Finding the biaxial strain in its plane that gives Nb2ReMoSeS7 (single layer) a chosen mean nearest-neighbour distance

We want to know at which biaxial strain in its plane the mean nearest-neighbour distance of Nb2ReMoSeS7 (single layer) reaches 2.417 Å, within 0.002 Å. We answer this with PET-MAD-S 1.6 calculations in UPET 0.3.1. Runs are available at -1.5, 0, +1.5 and +3 % and at no other settings.

At +3 %, the starting point, the calculation yields 2.449 Å. The value obtained so far is too high. Since stretching a crystal usually moves its atoms apart, the next run uses +1.5 %, which gives 2.438 Å. From the last two results, a linear estimate places the target at roughly -1.4 %. The run at -1.5 %, the nearest available setting, yields 2.418 Å. With this result inside the tolerance, we stop after three runs.